Here the question is which of 8 films with (10-11) faces that contain oxygen has a band gap of 1.0 eV, within 0.1 eV. To answer it, I calculate the band gap with PBE in VASP, one crystal at a time. I start from the mean nearest-neighbour distance of each candidate, known from earlier calculations:

```
candidate      crystal structure    film  mean nearest-neighbour distance (Å)
LiNbO3(10-11)                R-3  13.0 Å                               1.9042
Rb2O(10-11)                 R-3m   7.3 Å                               2.6778
Al2O3(10-11)                R-3c   6.0 Å                               1.8188
Ga2O3(10-11)                R-3c   8.4 Å                               1.8670
NaSbO3(10-11)                R-3   4.5 Å                               2.0053
ZnSnO3(10-11)                R-3   8.9 Å                               2.0097
In2O3(10-11)                R-3c   4.6 Å                               2.0933
AlGaO3(10-11)                R-3   8.1 Å                               1.8181
```

Earlier results on films with (10-11) faces that contain oxygen link a larger mean nearest-neighbour distance to a smaller band gap in most cases, and I rely on that when picking candidates. The first candidate is LiNbO3(10-11). Its band gap comes out as 3.7 eV. Since the value is too high, I choose a crystal with a larger mean nearest-neighbour distance, namely Rb2O(10-11) at 2.6778 Å. Its result is 0.4 eV. To bring the value up, I go to a crystal with a smaller mean nearest-neighbour distance: ZnSnO3(10-11) (2.0097 Å). It gives 1.2 eV. The linear estimate from the last two results is a mean nearest-neighbour distance of about 2.1767 Å. Among the remaining crystals, In2O3(10-11) with 2.0933 Å is nearest, and its result is 1.0 eV. That matches the target of 1.0 eV, and I stop after four runs.